Which of 11 crystals of space group Cm has a mean nearest-neighbour distance of 2.3222 Å, within 0.0300 Å? I calculate the mean nearest-neighbour distance with PBEsol in VASP 6.6.1, one candidate at a time. The mean atomic mass of each candidate is already known and listed below.

| candidate | mean atomic mass (u) |
|---|---|
| Sr3CdSiGe4 | 77.1 |
| ScZr3Hf4Si4Ge4 | 89.7 |
| Nb3CrC2 | 59.1 |
| Cd6Te4SeS | 108.0 |
| Ge3Sn2Te3Se2 | 99.6 |
| Hf2Ta3C5 | 96.0 |
| ZrHf2TiO8 | 52.0 |
| Al3Ga3Sb4As2 | 77.2 |
| SiGe2Sn | 73.0 |
| ZrHfO4 | 55.6 |
| AlGa4P2N3 | 41.0 |

Earlier results for crystals of space group Cm show that those with a higher mean atomic mass mostly have a larger mean nearest-neighbour distance. I use this to choose the next candidate.

For Sr3CdSiGe4, the first candidate, I get a mean nearest-neighbour distance of 2.7662 Å. The result is above the target. I therefore choose ZrHf2TiO8, with a lower mean atomic mass of 52.0 u, and get 1.9993 Å. A straight line through the last two results puts the target at a mean atomic mass of about 62.6 u. Of the candidates left, Nb3CrC2 comes nearest (59.1 u), and it gives 2.0784 Å. Since the value is too low, I move to SiGe2Sn, whose mean atomic mass is higher at 73.0 u. The result is 2.4756 Å. At this point I have to report that the search found nothing. From the rule I followed and the results collected, the mean atomic mass of the wanted crystal should lie between 59.1 u and 73.0 u. No candidate still on my list has a mean atomic mass in that range. For comparison, the closest result was SiGe2Sn's, 2.4756 Å.